A survey of crystals that contain copper for a target elastic constant C33

The question is which of 13 crystals that contain copper has an elastic constant C33 of 317.2 GPa, to within 6.0 GPa. The elastic constant C33 is calculated for one candidate at a time with the unnamed plane-wave code at the PBEsol level.

Previous calculations provide the volume per atom for all of the candidates. These values are given below.

```
candidate   structure  volume per atom (Å³)
TiCuRuW          P4mm                14.086
CuAuSn2         P-6m2                20.355
In2CuRh        P4/mmm                16.303
Al3NiCu2        P-3m1                12.417
TiAlCoCu         P4mm                12.653
Cu4W             I4/m                12.261
Al3CuP2Se2      P-4m2                20.856
Cu6PtRh         P-6m2                12.163
Lu4Zn2CuIr       R-3m                19.169
Al2CuRh3       P4/mmm                12.925
GaCuS2           R-3m                18.953
Cu2PtRh        I4/mmm                12.929
Cu2AgPt        I4/mmm                13.553
```

Which candidate to try is decided with reference to crystals that contain copper, for which earlier work shows that a larger volume per atom is mostly accompanied by a lower elastic constant C33.

The first candidate is Al2CuRh3, whose elastic constant C33 comes out at 303.4 GPa.

Being too low, the result points towards a smaller volume per atom. The choice falls on Cu4W (12.261 Å³), which gives 274.1 GPa.

Contrary to the rule of thumb, Cu4W has moved away from the target, and so the volume per atom cannot be the only factor. We carry on with the remaining candidates. The next candidate, Cu6PtRh, has a smaller volume per atom, namely 12.163 Å³, since the last result was too low. Its value is 317.2 GPa.

The result agrees with the target of 317.2 GPa to within the tolerance, so this crystal is the one required.